Which of 11 silicon vacancies has a defect formation energy of 6.7 eV, within 0.3 eV? The defect formation energy is calculated with r2SCAN in VASP, one candidate at a time.

The table below lists the outward shift of the neighbours of each candidate from earlier calculations.

```
candidate     crystal structure                                                            defect  mean outward shift of neighbours (Å)
TaWMoSi6                   Fmm2   Si vacancy (next to 1 Mo, 5 Si, 3 Ta and 1 W), cell of 26 atoms                                   0.0
Nb2Mo2Si5Ge3               Amm2  Si vacancy (next to 1 Ge, 3 Mo, 2 Nb and 4 Si), cell of 35 atoms                                   0.0
Si3GeSn2N8                   Pm                        Si vacancy (site 2 of 3), cell of 27 atoms                                   0.3
TiPt3Si4                     Pm                        Si vacancy (site 3 of 4), cell of 31 atoms                                   0.0
Cd2SiGeAs4                  I-4                                      Si vacancy, cell of 31 atoms                                  -0.6
Si4Ge                      Imma                        Si vacancy (site 2 of 4), cell of 29 atoms                                  -0.1
Si5Ge7                       R3                        Si vacancy (site 5 of 5), cell of 23 atoms                                  -0.2
Si2PbC3                    P3m1                        Si vacancy (site 1 of 4), cell of 35 atoms                                  -0.8
Si5GeN8                     I-4                        Si vacancy (site 2 of 2), cell of 27 atoms                                   0.2
Si4GeSn3                   P3m1                        Si vacancy (site 3 of 4), cell of 31 atoms                                  -0.6
SiC                        P3m1                        Si vacancy (site 5 of 5), cell of 39 atoms                                   0.3
```

The choice is guided by earlier results for silicon vacancies, in which a larger outward shift of the neighbours mostly coincides with a higher defect formation energy. A first calculation for the Si vacancy in Si2PbC3 gives 2.9 eV. Below the target, the search moves to a larger outward shift of the neighbours and takes the Si vacancy in Si5Ge7 (-0.2 Å). This gives 3.0 eV. The result falls short of the target. The next candidate therefore has a larger outward shift of the neighbours: the Si vacancy in SiC (0.3 Å), which gives 6.5 eV. With a result inside the tolerance, this is the crystal sought, found after three runs.